At which biaxial strain in the (001) plane does the density of Ge4Te2SeS (Pm) come to 5.48 g/cm³, within 0.01 g/cm³? We answer this with calculations using rev-vdW-DF2 in VASP. Calculations were possible only at -2.4, -1.6, -0.8 and 0 %.

The search begins at -1.6 %, with a result of 5.56 g/cm³.

The value so far is too high. Since stretching a crystal usually lowers its density, the next setting should lie on the side that corrects this, so we try 0 %, which gives 5.41 g/cm³.

A straight line through the last two runs reaches the target at about -0.75 %. The nearest available setting is -0.8 %, which gives 5.48 g/cm³.

Since the result now agrees with the target within the tolerance, no further runs are needed.